# Setting biaxial strain in the (0001) plane to reach a given mean nearest-neighbour distance in GaSe (P-6m2)

Target: mean nearest-neighbour distance of GaSe (P-6m2) at 2.447 Å ± 0.001 Å. Variable: biaxial strain in the (0001) plane. Method PET-MAD-S 1.6+D3(BJ), program UPET 0.3.1. Runs are available only at -2.25, -1.5, -0.75 and 0 %.

At -1.5 %: 2.437 Å. The result is too low, and stretching a crystal usually moves its atoms apart. That points to 0 %, which was run next and gives 2.447 Å. This is within the tolerance around the target of 2.447 Å, so the search ends here after two runs.